### Tuning the density of ZrHf3O8 (C2/m) by biaxial strain in the (001) plane

Target: a density of 8.618 g/cm³ for ZrHf3O8 (C2/m), within 0.010 g/cm³. Setting varied: biaxial strain in the (001) plane. Method: LDA in GPAW. The data set covers -3, -2, -1 and 0 % and no other settings.

The first run, at -2 %, gives 8.689 g/cm³. The current value is too high. The next setting is 0 %, because stretching a crystal usually lowers its density. The result is 8.560 g/cm³. A straight line through the last two runs reaches the target at about -0.9 %. The nearest available setting is -1 %. It gives 8.622 g/cm³. The result is within the tolerance, so no further run is needed.